Screening crystals of three elements by their density

In this example we ask which of 12 crystals of three elements has a density of 7.673 g/cm³, within 0.200 g/cm³. The density is calculated for one candidate at a time, using WC in GPAW 26.7.0.

For every candidate the mean atomic mass is already known, as listed in the following table.

| candidate | structure | mean atomic mass (u) |
|---|---|---|
| Mg3ZnO4 | Pm-3m | 25.29 |
| Ga4As3P | Amm2 | 66.83 |
| Rb2PdCl6 | Fm-3m | 54.45 |
| CaZrS3 | R32 | 45.50 |
| SrMg2As2 | P-3m1 | 57.21 |
| LiGa2Rh | Heusler | 62.32 |
| HfTaGe2 | P4/mmm | 126.17 |
| CaCu2Ge2 | I4/mmm | 62.49 |
| Ba3SnO4 | Amm2 | 74.34 |
| KCdSb | P4/nmm | 91.09 |
| Sr3SeS2 | P-3m1 | 67.66 |
| ZnHgS2 | P6_3mc | 82.52 |

It helps to know a trend seen in earlier results for crystals of three elements: a higher mean atomic mass usually comes with a higher density. We rely on this trend when picking candidates. Our starting candidate is Mg3ZnO4, whose density is found to be 4.426 g/cm³. This is too low, so we next choose a crystal with a higher mean atomic mass: LiGa2Rh, whose mean atomic mass is 62.32 u. It gives 7.574 g/cm³. With this result we have found the crystal we were looking for, and no further candidates need to be examined.